### Minimum direct gap among crystals of four elements

In this part we want to find which of 10 crystals of four elements has a minimum direct gap of 1.70 eV, within 0.10 eV. The minimum direct gap is calculated for one candidate at a time with PBEsol in the unnamed code.

Earlier calculations give us the formation energy of each candidate, listed in the following table.

```
candidate	structure	formation energy (eV/atom)
AlGa2InAs4	P3m1	-0.286
Y2ScAu3O6	C2/m	-2.256
ZrHfGe2O6	Pmm2	-2.313
Zn3TeSeS	P3m1	-0.582
CsCuH2O2	C2	-0.981
Li2NbBiO6	R3	-1.878
Ba3In2S3O3	Imm2	-1.726
Sr2HfSnO6	Fm-3m	-2.849
CsLiMoS4	F-43m	-0.781
Ba2SrZr3O9	Pmm2	-3.362
```

Among crystals of four elements, earlier results show that a smaller minimum direct gap is mostly found where the formation energy is higher. This guided our choice. The first candidate is Zn3TeSeS, and its minimum direct gap comes out as 0.25 eV. The value is below the target, so we picked Ba3In2S3O3, which has a lower formation energy (−1.726 eV/atom). Its result is 1.04 eV. From a straight line through the last two results, the target lies at a formation energy of about −2.682 eV/atom. The nearest candidate left is Sr2HfSnO6, with −2.849 eV/atom, giving 4.01 eV. Drawing a straight line through the two latest results, we expect the target near a formation energy of −1.976 eV/atom. The closest remaining candidate is Li2NbBiO6 at −1.878 eV/atom, which gives 1.69 eV. This matches 1.70 eV within the tolerance, so the search is over.